# A screen of crystals that contain tellurium for a given effective electron mass

This record asks which of 13 crystals that contain tellurium has an effective electron mass of 0.132 mₑ, to within 0.010 mₑ. The effective electron mass is calculated for one candidate at a time with PW91 in GPAW 26.7.0. Geometry relaxation was done separately with r2SCAN, and the resulting structures were used as they stood.

The table below lists the band gap of each candidate, taken from earlier calculations.

| candidate | structure | band gap (eV) |
|---|---|---|
| Hg2PbTe2Se | Imm2 | 0.42 |
| Mg4TeSeS2 | Cm | 1.98 |
| MgZn3Cd4Te5Se3 | Pm | 0.68 |
| CaMg2CdTe4 | Cm | 1.78 |
| Cd2PbTe2Se | Imm2 | 1.00 |
| Cd4Te3Se | P3m1 | 0.33 |
| Zn2Cd2HgTe5 | Cm | 0.44 |
| Mg3ZnCd4Te5Se3 | Pm | 0.91 |
| Zn2TeSe | P3m1 | 0.52 |
| Ge2Sn6Te2Se5S | Pm | 0.79 |
| Zn4Cd4Te5Se3 | Pm | 0.58 |
| Mg2Zn2Cd4Te5Se3 | Pm | 0.72 |
| Cd4TeSeS2 | Cm | 0.40 |

Among crystals that contain tellurium, a larger band gap has mostly gone with a larger effective electron mass in earlier results. The search used this as a guide.

1. Starting with Zn2Cd2HgTe5, the calculated effective electron mass is 0.044 mₑ.
2. Too low. Moving to a larger band gap, the search takes Mg3ZnCd4Te5Se3, at 0.91 eV, which returns 0.105 mₑ.
3. Taking the last two results as points on a straight line places the target at a band gap near 1.12 eV. With 1.00 eV, Cd2PbTe2Se is the nearest remaining candidate. It gives 0.350 mₑ.

The search was closed at this point. Its rule, together with the values found so far, narrows the band gap of the crystal sought to between 0.91 eV and 1.00 eV. None of the candidates still untried lies within that range, and the closest result remains Mg3ZnCd4Te5Se3's, at 0.105 mₑ.